**Finding the thickness of a film with (100) faces that gives HfO2 (P4_2/nmc) a wanted electron affinity**

At which thickness of a film with (100) faces does the electron affinity of HfO2 (P4_2/nmc) reach 2.38 eV, within 0.02 eV? This is answered with PBEsol calculations in VASP. These values rest on structures relaxed earlier with PBE. The calculations are limited to 3.6, 5.4, 7.2 and 9 Å, and no other settings are possible.

At 7.2 Å the result is 2.23 eV. The result lies below the target. To find the direction, a second point is calculated at 5.4 Å. It gives 2.28 eV. Not far enough yet. The next setting, 3.6 Å, lies further in the same direction and gives 2.39 eV. The result falls within the tolerance. No further runs are needed.

The table below lists all runs described above, in the order in which they were made.

| thickness (Å) | electron affinity (eV) |
|---|---|
| 7.2 | 2.23 |
| 5.4 | 2.28 |
| 3.6 | 2.39 |